Picking a crystal from crystals of space group Cm that contain phosphorus by its Debye temperature

The task is to pick out, among 13 crystals of space group Cm that contain phosphorus, one with a Debye temperature of 878.29 K, within 20.00 K. Each candidate is calculated in turn with GFN1-xTB in tblite 0.8.0. For every candidate, the volume per atom is known from previous calculations, as the following table shows.

| candidate | volume per atom (Å³) |
|---|---|
| AlGa3In2As3P3 | 23.530 |
| Al4AsP3 | 21.430 |
| Al4Ga4P7N | 20.765 |
| Al2Ga3InAs5P | 23.161 |
| Ga3SbAs2P2 | 21.980 |
| B4AsP3 | 12.264 |
| In3AsP2 | 27.026 |
| Ga2AsP | 23.176 |
| Al4In4P7N | 22.617 |
| Al3Ga3As2P4 | 22.122 |
| Al3Ga2InP6 | 22.395 |
| AlB3P2N2 | 10.490 |
| Ga3In3AsP5 | 24.191 |

Among crystals of space group Cm that contain phosphorus, the volume per atom and the Debye temperature tend to move in opposite directions in earlier results, so a larger volume per atom points to a lower Debye temperature. This helps decide where to look.

1. To start with, Al4In4P7N is calculated and gives 331.70 K.
2. Being too low, the result points towards a smaller volume per atom, so B4AsP3 is tried next. Its volume per atom is 12.264 Å³, and it yields 874.17 K.

With that, the target of 878.29 K is met within the tolerance, and the search has found its crystal after two runs.